At which share of Ta replaced by V does the gap between filled and empty levels of Ta2O5 (Pmmn) come to 1.46 eV? The tolerance is 0.03 eV. Runs are done with PBEsol in GPAW 26.7.0. The crystal structures were relaxed beforehand with HSE06. The choice is limited to 0, 6.25, 12.5 and 25 %. Runs at other settings are not possible.

The first run is at 6.25 %. It gives 1.60 eV. This is too high. One run does not show which way to go, so a second run is made at 12.5 %. It gives 1.55 eV. Drawing a straight line through the two latest runs points to about 23.8 %. So the next run is at 25 %, which gives 1.48 eV. This is close enough. The search is complete after three runs.